At which pressure does the minimum direct gap of CO2 (P4_2/mnm) reach 12.201 eV, within 0.030 eV? Calculations with CAM-B3LYP in VASP 6.6.1 are used to answer this question. The atomic positions and cell shapes come from a prior relaxation at the HSE06+D3 level. Within this study, a crystal can be computed at 0, 1, 2 and 4 GPa only.

Starting at 0 GPa gives a value of 11.812 eV. The search began at the very edge of the available settings, and that first result fell short. The next step was therefore 2 GPa, and it produced 12.195 eV. This meets the target within the tolerance, and two runs were needed in all.